### Selection of crystals of three elements by mean nearest-neighbour distance

The search looked for a mean nearest-neighbour distance of 2.04 Å, within 0.03 Å, among 11 crystals of three elements. Each candidate was calculated in turn in the unnamed plane-wave code at the r2SCAN+D3(BJ)-ATM level. The mean atomic mass was already known for each candidate and is listed below.

```
candidate  structure  mean atomic mass (u)
Sn2As2O7       Fd-3m                    45
Sn4Se7S           Pm                    88
Sc3InO6          R-3                    35
InClO           Fddd                    55
GaInTe2       P6_3mc                   110
In4SbP3        P-43m                    84
WTeSe         P6_3mc                   130
ZrSiO4          Cmmm                    31
MoSeS          P-6m2                    69
Zn2CdTe3       I-4m2                   104
Zr2N2O        I4/mmm                    45
```

The search was guided by a trend seen earlier for crystals of three elements: where the mean atomic mass was higher, the mean nearest-neighbour distance was mostly larger as well.

Sn4Se7S was calculated first. Its mean nearest-neighbour distance was 2.68 Å. The value lay above the target, so ZrSiO4, with a lower mean atomic mass (31 u), followed. It gave 1.84 Å. A candidate with a higher mean atomic mass was needed because the result was too low. InClO, with 55 u, gave 2.29 Å. Since the value exceeded the target, the next candidate was Sn2As2O7, with a lower mean atomic mass of 45 u. Its result was 2.08 Å. The result was too high, so a crystal with a lower mean atomic mass was taken next: Sc3InO6, whose mean atomic mass is 35 u. It gave 2.07 Å. With this result the crystal sought was found, and no further candidates were calculated.